Target density within crystals of space group I4/mmm

Among 12 crystals of space group I4/mmm, one with a density of 5.464 g/cm³ within 0.400 g/cm³ is sought. PBEsol calculations in the unnamed plane-wave code, one candidate at a time.

Already known mean atomic mass per candidate:

| candidate | mean atomic mass (u) |
|---|---|
| InAg3 | 110 |
| Mg2FeNi4RhC2 | 47 |
| La4InTe3 | 132 |
| Ca2VO4 | 28 |
| ZrAu2 | 162 |
| Al3InN4 | 31 |
| VPb2O4 | 76 |
| CuAu2Sb2 | 140 |
| NaZn2Ge2 | 60 |
| Ba2Zn3As2O2 | 73 |
| Ta8Au | 183 |
| Sr2Zn3As2O2 | 61 |

For crystals of space group I4/mmm, earlier results link a higher mean atomic mass mostly to a higher density. The choice of candidates follows this.

Candidate 1 is InAg3, with a density of 10.266 g/cm³.

Above the target, so a lower mean atomic mass is tried next. Mg2FeNi4RhC2, at 47 u, gives 7.020 g/cm³.

The result is too high, which points to a lower mean atomic mass. The next candidate is therefore Ca2VO4, with a mean atomic mass of 28 u, and it gives 3.974 g/cm³.

Linear estimate: mean atomic mass of about 37 u. Closest remaining candidate Al3InN4 (31 u) gives 5.487 g/cm³.

This crystal is the one looked for, and the search ends here.